A target elastic constant C11 among crystals that contain barium

Calculations with PET-OMat-S in UPET are run on 10 crystals that contain barium in turn. The aim is an elastic constant C11 of 77 GPa. The tolerance is 5 GPa. The table below gives the known mean nearest-neighbour distance of each candidate. The values are taken from earlier calculations.

| candidate | structure | mean nearest-neighbour distance (Å) |
|---|---|---|
| BaCrSb2 | I4/mmm | 3.073 |
| Ba2MgHgO4 | P4/mmm | 2.198 |
| BaZrS3 | P6_3/mmc | 2.747 |
| BaSi2 | P-3m1 | 2.741 |
| BaV2C2 | P4mm | 2.158 |
| Ba2FeNiO6 | P4/mmm | 2.144 |
| Ba2TiTaO6 | P4/mmm | 2.188 |
| BaSe | rock salt | 3.344 |
| BaCoCuAs2 | I-4m2 | 2.605 |
| BaNa2IN | P4/mmm | 2.767 |

Earlier results for crystals that contain barium show that those with a larger mean nearest-neighbour distance mostly have a lower elastic constant C11. This guides the choice of candidates.

1. The search begins with BaCrSb2, which gives an elastic constant C11 of 65 GPa.
2. The value falls short of the target. A crystal with a smaller mean nearest-neighbour distance is chosen next: BaNa2IN, at 2.767 Å. It gives 45 GPa.
3. The result for BaNa2IN does not follow the rule of thumb. It lies further from the target. Other factors besides the mean nearest-neighbour distance matter. Since the value is too low, the next crystal needs a smaller mean nearest-neighbour distance. BaCoCuAs2 has a mean nearest-neighbour distance of 2.605 Å. Its calculated value is 115 GPa.
4. Fitting a straight line to the last two results gives a mean nearest-neighbour distance of about 2.693 Å. Of the candidates left, BaSi2 is closest, with 2.741 Å. It yields 94 GPa.
5. The last two results define a straight line in mean nearest-neighbour distance. This line meets the target near 2.851 Å. BaZrS3 is nearest to that, at 2.747 Å, and gives 74 GPa.

This crystal is the one that was looked for. The search ends here.